The goal is to find, among 12 crystals of space group I2_12_12_1, one with a maximum zone-centre phonon frequency without LO shift of 409.04 cm⁻¹ ± 6.00 cm⁻¹. Each candidate is calculated with PBEsol in the unnamed code.

The mean nearest-neighbour distance of each candidate is known from earlier calculations:

```
candidate  mean nearest-neighbour distance (Å)
Zn2HgS3                                   2.39
MgSnAsP                                   2.55
MgGeAsP                                   2.41
LiGaSeS                                   2.35
CdSiAsP                                   2.36
AlCuSeS                                   2.30
MgPbAsP                                   2.58
ZnSnAsP                                   2.43
MgSiAsP                                   2.35
LiInSeS                                   2.46
ZnSnBiP                                   2.51
GaAuTeSe                                  2.54
```

The choice of candidate follows a trend seen in earlier results for crystals of space group I2_12_12_1: a larger mean nearest-neighbour distance mostly comes with a lower maximum zone-centre phonon frequency without LO shift.

First, LiInSeS is calculated, giving a maximum zone-centre phonon frequency without LO shift of 364.79 cm⁻¹. That is too low, so a crystal with a smaller mean nearest-neighbour distance comes next: MgGeAsP, with a mean nearest-neighbour distance of 2.41 Å. It gives 362.52 cm⁻¹. MgGeAsP goes against the rule of thumb: its result is further from the target, so other factors besides the mean nearest-neighbour distance matter. Since the value is too low, we choose LiGaSeS, whose mean nearest-neighbour distance is smaller at 2.35 Å. The result is 371.90 cm⁻¹. Below the target, so the search turns to a smaller mean nearest-neighbour distance. AlCuSeS, at 2.30 Å, yields 411.32 cm⁻¹. The search therefore ends here, with this crystal as the one sought.